### Search for the biaxial strain in the (001) plane at which K4SnS4 (P-43m) reaches a given mean nearest-neighbour distance

Goal: a mean nearest-neighbour distance of 2.7962 Å for K4SnS4 (P-43m), within 0.0007 Å, by varying the biaxial strain in the (001) plane. All runs use PBE in VASP 6.6.1. Calculations can be run at -1.5, -0.75, 0, +0.75 and +1.5 % and at no other settings.

A first run at 0 % yields 2.7933 Å. The current value is too low. Since stretching a crystal usually moves its atoms apart, the next run uses +1.5 %, which gives 2.7999 Å. From a straight line through the last two results, the target lies near +0.66 %. At +0.75 %, the closest available setting, the result is 2.7966 Å. This meets the target 2.7962 Å within the tolerance. The search ends here, after three runs.